### Finding the thickness of a film with (11-20) faces that gives InN (wurtzite) a chosen electron affinity

For InN (wurtzite), the electron affinity depends on the thickness of a film with (11-20) faces. The search seeks an electron affinity of 4.360 eV, within 0.030 eV. The calculations use VASP 6.6.1 with PBE. The possible settings are 3.6, 5.4, 7.2 and 9 Å. Values between them were not calculated.

The first run is made at 5.4 Å. The result is 4.811 eV. This lies above the target. To find the direction, a run at 9 Å follows. It yields 4.949 eV. The value moved away from the target. So 3.6 Å, in the other direction, is tried next. It gives 4.378 eV. The value is within the tolerance of the target, so the search stopped.